Selection from point defects in crystals that contain selenium by change in volume per atom

Which of 17 point defects in crystals that contain selenium has a change in volume per atom of 2.163 %, within 0.100 %? Candidates are calculated one after another with PBE+D3(BJ) in VASP. Earlier calculations give the following values of distance to the site's neighbours for the candidates.

\begin{tabular}{lrrr}
\hline
candidate & crystal structure & defect & mean distance to neighbours (Å) \\
\hline
W2SeS3 & Pmm2 & Re-doped, cell of 24 atoms & 2.400 \\
Pt2TeSe2S & Pm & Bi-doped, cell of 24 atoms & 2.743 \\
ZrSeS & P-6m2 & Cl-doped, cell of 24 atoms & 2.679 \\
TaSnSe4 & P-3m1 & Nb-doped, cell of 24 atoms & 2.644 \\
HfSe2 & CdI2 type & P-doped, −1.5\% biaxial strain in the (0001) plane, cell of 27 atoms & 2.523 \\
LaCuBi2Se5 & P3m1 & Sb-doped, cell of 36 atoms & 2.996 \\
Mo3TeSe4S & Cm & P-doped, cell of 27 atoms & 2.418 \\
Bi2Sb2Se3S3 & R3m & Cl-doped, cell of 30 atoms & 3.095 \\
Sn2SeS3 & Cm & Nb-doped, cell of 24 atoms & 2.503 \\
Mo2TeSe3 & Pmm2 & 16.7\% As & 2.539 \\
WMoTeSe3 & P3m1 & P-doped, cell of 36 atoms & 2.414 \\
Bi3Sb3Te5Se4 & Cm & I-doped, cell of 30 atoms & 3.309 \\
Pt3Te2Se4 & P3m1 & Cl-doped, cell of 36 atoms & 2.641 \\
TaWSe2S2 & P3m1 & 12.5\% Sb & 2.947 \\
Mo2TeSe2S & P-3m1 & Cl-doped, cell of 36 atoms & 2.482 \\
Ga2In6Se5S3 & P3m1 & 16.7\% Pb & 2.829 \\
WMoSe2S2 & Pm & 12.5\% N & 1.991 \\
\hline
\end{tabular}

Earlier results for point defects in crystals that contain selenium show that those with a larger distance to the site's neighbours mostly have a larger change in volume per atom. This is used to guide the choice of candidates.

1. WMoSe2S2 with 12.5% N is calculated first, giving -0.707 %.
2. The result is too low. Bi-doped Pt2TeSe2S, whose distance to the site's neighbours is larger at 2.743 Å, follows and gives 1.128 %.
3. From a straight line through the two latest results, a distance to the site's neighbours of about 3.167 Å is expected. Of the remaining crystals, Cl-doped Bi2Sb2Se3S3 (3.095 Å) is nearest, giving 0.947 %.
4. Contrary to the rule of thumb, Cl-doped Bi2Sb2Se3S3 lies further from the target, which shows that the distance to the site's neighbours alone does not decide. The search goes on. Since the value is too low, I-doped Bi3Sb3Te5Se4 is calculated next for its larger distance to the site's neighbours of 3.309 Å. The result is 2.156 %.

This crystal is therefore the one that was sought, and the search ends.